Finding the biaxial strain in the (0001) plane that gives CrSeS (P3m1) a chosen density

The task is to find the biaxial strain in the (0001) plane at which CrSeS (P3m1) has a density of 5.04 g/cm³, within 0.01 g/cm³. Calculations with rev-vdW-DF2, run in VASP 6.6.1, provide the answer. The available runs cover -4.5, -3, -1.5 and 0 % and nothing in between.

Starting from 0 %, the calculation gives 4.91 g/cm³. So far the result is too low, and stretching a crystal usually lowers its density. That points the search toward −1.5 %, where the value becomes 4.98 g/cm³. A straight line through the last two runs reaches the target at about −2.8 %. The nearest available setting is −3 %, which gives 5.04 g/cm³. The value meets the target of 5.04 g/cm³ within the tolerance. The search is complete after three runs.